The aim here is to find which of 8 crystals of the CsCl type that contain palladium has an elastic constant C11 of 251.0 GPa within 4.0 GPa, calculating the elastic constant C11 with r2SCAN in the unnamed code for one candidate at a time.

For each candidate, the mean nearest-neighbour distance is already known from previous calculations and is shown below.

```json
[
  {"candidate": "CuPd", "mean nearest-neighbour distance (Å)": 2.5807},
  {"candidate": "CaPd", "mean nearest-neighbour distance (Å)": 3.0347},
  {"candidate": "CdPd", "mean nearest-neighbour distance (Å)": 2.8037},
  {"candidate": "BePd", "mean nearest-neighbour distance (Å)": 2.4359},
  {"candidate": "InPd", "mean nearest-neighbour distance (Å)": 2.8294},
  {"candidate": "GaPd", "mean nearest-neighbour distance (Å)": 2.6653},
  {"candidate": "AuPd", "mean nearest-neighbour distance (Å)": 2.7656},
  {"candidate": "AlPd", "mean nearest-neighbour distance (Å)": 2.6431}
]
```

For crystals of the CsCl type that contain palladium, previous results indicate that the elastic constant C11 is mostly lower when the mean nearest-neighbour distance is larger, and the search made use of this. The first calculation, for AlPd, gives an elastic constant C11 of 210.9 GPa. As the result falls short of the target, BePd, with a smaller mean nearest-neighbour distance of 2.4359 Å, is calculated next and gives 252.4 GPa. This is the crystal the search was looking for, so no further candidates were examined.